Calculations with PBEsol in the unnamed plane-wave code are used to find the strain along [0001] under uniaxial stress at which the transverse strain of LaAl2Ge2 (P-3m1) equals -0.54 % to within 0.08 %. Only -2, -1, +1 and +2 % are available as settings for the runs.

Starting at +2 %, the result is -0.75 %. The result so far is too low, and a crystal that is stretched in one direction usually shrinks across it. On that basis the search continues with +1 %, which returns -0.37 %. Neither +1 % nor +2 % gives a result within tolerance, although the target of -0.54 % lies between them and no setting exists in between. The better of the two is +1 %, at -0.37 %. A linear estimate places the target at approximately +1.4 %.